Calculations with PBE in CP2K are used to determine the thickness of a film with (110) faces at which SrTe (rock salt) attains an ionisation energy of 3.632 eV, to within 0.005 eV. It should be kept in mind that the available settings are restricted to 4.7, 9.4, 14 and 18.7 Å, and no calculation can be performed between or beyond them.

A first calculation at 9.4 Å yields 3.727 eV. The value so far lies above the target, but one run alone does not reveal the direction in which to move, so a second is made at 4.7 Å, giving 4.137 eV. The last step went the wrong way, so the next run is made on the other side, at 14 Å. It gives 3.644 eV. The direction was right but the step too small, so the next run is made further on, at 18.7 Å, and gives 3.632 eV. This meets the target 3.632 eV within the tolerance, which concludes the search after four runs.